This section determines which share of Se replaced by S brings the bulk modulus of WMo3Te2Se6 (Pm) to 63 GPa within 1 GPa, using SevenNet-l3i5+D3(BJ) in SevenNet 0.13.0. Calculations are available only at 0, 33.3, 83.3 and 100 %.

Beginning at 0 %, the calculation returns 48 GPa.

A value that is too low at the extreme setting of the range leaves only one direction open. The search continued with 33.3 % and obtained 50 GPa.

The direction was right, but the step fell short, so the search proceeds to 83.3 %. The result is 58 GPa.

This moved toward the target without reaching it. Continuing in the same direction to 100 % gives 63 GPa.

The result is close enough to 63 GPa to lie within the tolerance, so the search stops here.